## Effect of biaxial strain in its plane on the mean nearest-neighbour distance of GaAsTeSe2 (single layer)

Calculations with LDA in CP2K 2026.2 locate the biaxial strain in its plane that brings the mean nearest-neighbour distance of GaAsTeSe2 (single layer) to 2.6231 Å, within 0.0009 Å. Results are available solely for 0, +1.5, +3 and +4.5 %.

At 0 % the result is 2.6138 Å. The value so far is too low. Since stretching a crystal usually moves its atoms apart, the next run uses +3 %, which gives 2.6277 Å. By a straight line through the two latest runs, the target lies at about +2.0 %, so +1.5 % is next, giving 2.6232 Å. The target of 2.6231 Å is thus met within the tolerance.